At which biaxial strain in the (0001) plane does the in-plane stress of Ge2SnTe3 (P-3m1) come to -0.94 GPa, within 0.20 GPa? The search answers this with PBEsol calculations in GPAW 26.7.0. Calculations are available only at -2, -1, +1 and +2 %.

The first run is at +2 %. It gives 1.71 GPa. A result that is too high calls for a change of setting. The change is chosen because more stretching needs more tensile stress. +1 % is taken next. It yields 0.88 GPa. A linear estimate from the last two runs puts the target near -1.2 %. The closest setting that can be used is -1 %. The run there gives -0.94 GPa. The tolerance is met. The search took three runs in total.